Among 12 crystals of space group I4_1/amd, one with a minimum direct gap of 1.296 eV is wanted, to within 0.200 eV. The minimum direct gap is obtained for each candidate in turn with mBJ, using VASP. All crystal structures were relaxed beforehand with r2SCAN. The table below gives the known mean atomic mass of each candidate.

| candidate | mean atomic mass (u) |
|---|---|
| MgCr2O4 | 27 |
| LiGaO2 | 27 |
| SrCu2O2 | 49 |
| TiO2 | 27 |
| MgHfN2 | 58 |
| Cu2PbO2 | 73 |
| LuVO4 | 48 |
| BaCu2O2 | 59 |
| MgZnO2 | 30 |
| LiInO2 | 38 |
| CaCu2O2 | 40 |
| ZrO2 | 41 |

For crystals of space group I4_1/amd, previous results indicate that the mean atomic mass and the minimum direct gap tend to move in opposite directions, a higher mean atomic mass mostly accompanying a smaller minimum direct gap. The next candidate is chosen with this in mind.

Beginning with MgHfN2, the result is 2.008 eV. Too high, so the search moves to a higher mean atomic mass. BaCu2O2, at 59 u, yields 1.620 eV. The result is above the target, which points to a crystal with a higher mean atomic mass. Cu2PbO2, whose mean atomic mass is 73 u, gives 1.045 eV. Summary of the unsuccessful search: according to the rule used and the results to date, the required mean atomic mass lies between 59 u and 73 u. No candidate left untried falls in that range. Closest value: 1.045 eV, obtained for Cu2PbO2.